We look for the thickness of a hydrogen-capped film with (100) faces that brings the minimum direct gap of GeSn (Pmma) to 1.8 eV (tolerance 0.1 eV), using PBEsol in GPAW. Runs are possible only at 4.3, 6.5, 8.6 and 10.8 Å.

A run at 8.6 Å opens the search with 0.8 eV. The result falls short of the target. With one run the direction is unknown, so the next run uses 6.5 Å, which gives 1.2 eV.

The step moves toward the target but stops short, so we go further, to 4.3 Å, and obtain 1.8 eV. This lies within the tolerance, so the search ends after three runs.